Calculations with r2SCAN in the unnamed code serve to find the biaxial strain in the (001) plane that brings the density of MgO (rock salt) to 3.638 g/cm³, to within 0.006 g/cm³. Calculations are available only at -0.8, 0, +0.8 and +1.6 %, so the answer must be chosen from these settings.

The search begins at 0 % with a value of 3.602 g/cm³. It is known that stretching a crystal usually lowers its density. The present value is too low, so the search moves to -0.8 % and obtains 3.642 g/cm³. With this result inside the tolerance, the search stops.